We search 10 crystals that contain zinc for an effective electron mass of 0.15 mₑ, within 0.01 mₑ. Candidates are calculated one by one with r2SCAN in VASP.

Each candidate's band gap, taken from earlier calculations:

```
candidate,structure,band gap (eV)
Zn5TeSe2S2,I-4m2,1.671
Zn4Si3GeN8,P-4,3.387
Mg2ZnCdHg2Te6,Pmm2,1.055
Zn4HgTe5,I-4,1.263
Zn2Cd2TeSe2S,Pmm2,1.110
MgZnTeSe,P3m1,1.003
Zn3CdSeS3,P3m1,1.976
ZnCdSi2O6,R3,3.663
Zn4SiGe3N8,P1,2.431
Mg4ZnHgO6,P-3m1,1.494
```

In crystals that contain zinc, a larger band gap tends to come with a larger effective electron mass. Earlier results show this, and it steers the next pick.

We start with Zn4SiGe3N8, which gives 0.24 mₑ. The result exceeds the target, so a smaller band gap is needed. Zn3CdSeS3 has 1.976 eV and gives 0.17 mₑ. With a straight line through the last two results, we expect the target near a band gap of 1.846 eV. We take Zn5TeSe2S2 (1.671 eV) and get 0.14 mₑ. So this crystal is the one. The search took three runs.